To identify which of 15 crystals of space group R-3m has a band gap of 1.619 eV, within 0.300 eV, candidates are calculated singly with PBE+D3 in VASP. Prior to these calculations, the structures were relaxed with PBEsol.

Each candidate is listed below with its mean atomic mass, which is already known.

| candidate | mean atomic mass (u) |
|---|---|
| GaB12C2 | 14.90 |
| SiGe5N8 | 35.95 |
| ZnCu | 64.46 |
| InCu3O2 | 56.24 |
| AlCuO2 | 30.63 |
| LiAlO2 | 16.48 |
| GeSn | 95.67 |
| ZnSiN2 | 30.37 |
| InAuSn | 143.50 |
| Na4LiF5 | 19.39 |
| BaCaF4 | 42.23 |
| NaAlO2 | 20.49 |
| K5Br2Cl3 | 46.16 |
| NaBiS2 | 74.02 |
| MgZnO2 | 30.42 |

As a guide, earlier data on crystals of space group R-3m show that the band gap is mostly smaller for those whose mean atomic mass is higher.

First, MgZnO2 is calculated. Its band gap is 2.637 eV. Too high. Moving to a higher mean atomic mass, the next candidate is K5Br2Cl3 (46.16 u), with a result of 4.710 eV. For K5Br2Cl3, the result departed from the target, in contrast to the expected trend. This shows that the mean atomic mass alone does not decide the result. The search continues. With the result too high, the search turns to a higher mean atomic mass. GeSn, with 95.67 u, gives 0.000 eV. Linear estimation from the last two results places the target near a mean atomic mass of 78.65 u. The closest remaining candidate is NaBiS2, at 74.02 u, which gives 1.493 eV. The search ends here, since this crystal meets the target within the tolerance.